At what biaxial strain in its plane does the film height of MoO3 (single layer) reach 6.44 Å, within 0.01 Å? This is determined by calculations with r2SCAN in VASP. Runs can be carried out at the following settings only: -2, -1, 0, +1 and +2 %.

The first run, at 0 %, gives 6.29 Å. The result falls short of the target. To find which way to go, a further run is made at -1 %, which gives 6.36 Å.

A straight line through the last two runs reaches the target at about -2.1 %. The nearest setting available is -2 %, which gives 6.44 Å. The target is 6.44 Å, and this result falls within the tolerance. The search ends after three runs.